**Density among crystals that contain tantalum**

The search looked for a density of 6.4 g/cm³, within 0.3 g/cm³, among 14 crystals that contain tantalum. Each candidate was calculated in turn in SIESTA at the PBE level.

For all candidates, the mean atomic mass was known beforehand:

| candidate | structure | mean atomic mass (u) |
|---|---|---|
| TaTeS | F-43m | 113.5 |
| HfTaNi6 | P-6m2 | 88.9 |
| Ta2MoN3 | R32 | 83.3 |
| YTaO4 | I-4m2 | 55.6 |
| LaScTa2O8 | P2 | 56.1 |
| LaYTa2O8 | P2 | 59.8 |
| TiTaNb2Re4 | P2/m | 144.9 |
| Ta2NbN3 | P-3m1 | 82.8 |
| TaWMoP3 | Amm2 | 92.3 |
| Ta5NbN6 | R3 | 90.1 |
| ZrTaMn | Imma | 109.0 |
| TaNbO5 | Pmm2 | 50.6 |
| Hf2Ta3CN4 | Cm | 96.8 |
| TiTaAlC | R3m | 67.0 |

Among crystals that contain tantalum, a higher mean atomic mass had mostly gone with a higher density in earlier results. The choice was guided by this.

1. The first candidate was TiTaNb2Re4, whose density came out as 14.9 g/cm³.
2. Too high. The search moved to a lower mean atomic mass and chose TiTaAlC, at 67.0 u, which gave 7.7 g/cm³.
3. A straight line through the last two results put the target at a mean atomic mass of about 52.9 u. Of the remaining candidates, TaNbO5 came nearest, at 50.6 u, and it gave 5.9 g/cm³.
4. Taking a linear estimate through the two latest results, the target corresponded to a mean atomic mass of about 55.2 u. YTaO4 came nearest with 55.6 u and gave 6.2 g/cm³.

The search ended here, since this was the crystal that had been sought.